The task is to find, among 12 crystals of three elements, one whose effective hole mass equals 2.293 mₑ to within 0.060 mₑ. Candidates are calculated one after another with r2SCAN+D3(BJ), using GPAW. The atomic positions and cell shapes come from a prior relaxation at the PBE+D3(BJ) level. For each candidate, the band gap is already known from previous calculations:

\begin{tabular}{lr}
\hline
candidate & band gap (eV) \\
\hline
GaInSe2 (C2/m) & 1.002 \\
Na3HI2 (P4/mmm) & 4.286 \\
Ga3InS4 (P3m1) & 1.671 \\
Ga2TeSe (P-6m2) & 0.561 \\
AuSbO2 (P4mm) & 0.462 \\
SnPbBr6 (R3) & 1.864 \\
Ga7InSe8 (P3m1) & 1.083 \\
GaIn3Se4 (Pm) & 0.704 \\
ZnSiN2 (R3m) & 1.128 \\
Al2SeS (P-6m2) & 1.605 \\
Cs3HI2 (P4/mmm) & 3.359 \\
HgPbTe2 (R3m) & 0.420 \\
\hline
\end{tabular}

The choice of candidates is guided by a trend seen in earlier results for crystals of three elements, in which a larger band gap is mostly accompanied by a larger effective hole mass.

1. The first calculation, for Ga2TeSe, yields 0.173 mₑ.
2. The result falls short of the target, and the search turns to a larger band gap. The choice is Cs3HI2, at 3.359 eV, which yields 2.320 mₑ.

The result identifies this crystal as the one sought, which concludes the search.